Goal: an effective electron mass of 0.245 mₑ, to within 0.030 mₑ. The candidates are 10 crystals of three elements. PBEsol calculations in FLEUR MaX-R8.1 are run for one at a time. Below is the minimum direct gap of each candidate, taken from earlier calculations.

\begin{tabular}{lrr}
\hline
candidate & structure & minimum direct gap (eV) \\
\hline
LuYO3 & P-3m1 & 4.2 \\
Zn3Te2Se & I-4m2 & 1.0 \\
ZnSnO3 & R32 & 1.2 \\
Al5GaN6 & P31m & 3.7 \\
Ca3PbO4 & C2/m & 2.7 \\
AlBP2 & P3m1 & 1.2 \\
LuScO3 & R3m & 3.3 \\
MgZnO2 & P3m1 & 1.7 \\
Ba2PBr & R-3m & 1.1 \\
ZrPdGe & half-Heusler & 1.2 \\
\hline
\end{tabular}

A rule from earlier results applies to crystals of three elements. Those with a larger minimum direct gap mostly have a larger effective electron mass. So the minimum direct gap guides the choice. The search begins with ZnSnO3. It gives 0.184 mₑ. The value is below the target. Next is MgZnO2, with a larger minimum direct gap of 1.7 eV. It gives 0.246 mₑ. Close enough. This is the crystal with a result near 0.245 mₑ, and no more candidates are needed.